# Finding the right volume per atom among crystals of space group Pm-3m

Which of 10 crystals of space group Pm-3m has a volume per atom of 13.4 Å³, within 0.3 Å³? We calculate the volume per atom for one candidate at a time with r2SCAN in VASP.

For guidance, the table below gives the known mean atomic mass of every candidate.

```
candidate  mean atomic mass (u)
PdCu3N                       62
Al4PN3                       23
Nb15Ga                       91
Nb15Al                       89
Nb15In                       94
Ca4Se3S                      54
Ru3SnC                       87
CeHf3O8                      67
Al4AsN3                      28
Ta3VC4                       80
```

Earlier work on crystals of space group Pm-3m suggests a helpful rule for them: where the mean atomic mass is higher, the volume per atom is mostly larger as well. This guides the choice. First up is Nb15Al, which gives 17.9 Å³. That is too high, so we turn to a crystal with a lower mean atomic mass: CeHf3O8, whose mean atomic mass is 67 u. It gives 11.3 Å³. A linear estimate from the last two results points to a mean atomic mass near 74 u. The nearest remaining candidate is Ta3VC4, at 80 u, which yields 10.7 Å³. The outcome for Ta3VC4 runs against the rule of thumb, so the mean atomic mass cannot be all that matters. We proceed with the remaining candidates. With the result below the target, we try Ru3SnC, whose mean atomic mass of 87 u is higher. Its result is 13.5 Å³. It therefore matches the target of 13.4 Å³, and the search is complete.